We look for the pressure that brings the elastic constant C44 of CaMgC2O6 (R-3) to 41 GPa, within 1 GPa, using PBEsol calculations in VASP. We can compute the crystal only at 0, 4, 8 and 12 GPa.

A first calculation at 4 GPa yields 47 GPa.

That is too high, and one run does not show which way to go, so we try 0 GPa. It gives 41 GPa.

This result lies close enough to the target of 41 GPa, and the search ends after two runs.